**Searching crystals that contain oxygen for a target band gap**

The aim is to find, among 8 crystals that contain oxygen, a crystal whose band gap comes to 1.78 eV within 0.09 eV. The band gap of one candidate at a time is calculated with r2SCANh in VASP. The calculations start from crystal structures that had previously been relaxed with PBE+D3(BJ). The known mean atomic masses of the candidates are given in the table that follows.

| candidate | structure | mean atomic mass (u) |
|---|---|---|
| Sn2CO2 | I-4m2 | 56 |
| Si2CO2 | I-4m2 | 20 |
| YAlO3 | P3m1 | 33 |
| WO3 | Cmcm | 58 |
| LaAlO3 | P3m1 | 43 |
| VAsO5 | P-1 | 29 |
| GdAlO3 | P3m1 | 46 |
| Ti2CO2 | I-4m2 | 28 |

Earlier results for crystals that contain oxygen show that those with a higher mean atomic mass mostly have a smaller band gap, and this guided the choice of candidates.

The search begins with GdAlO3, and the calculation gives 3.95 eV.

That result is too high, so the next candidate is a crystal with a higher mean atomic mass: WO3, whose mean atomic mass is 58 u. It gives 1.78 eV.

That result matches the target of 1.78 eV, so this crystal is the one that was sought.